### Finding the strain along [11-20] under uniaxial stress that gives Zn (hcp) a set Drude plasma energy

Using Quantum ESPRESSO with PBEsol, we change the strain along [11-20] under uniaxial stress for Zn (hcp) until its Drude plasma energy lies within 0.02 eV of 9.50 eV. Runs can be done only at 0, +1.2, +2.4 and +3.6 %.

The first run, at 0 %, gives 9.11 eV. The first run used an end setting of the range and its result was too low, so only settings on one side remain. The next is +1.2 %, which gives 9.21 eV.

A straight line through the last two results points to roughly +4.7 %. We take +3.6 %, the nearest setting available, and get 9.49 eV. The result is close enough to 9.50 eV, and the search ends here.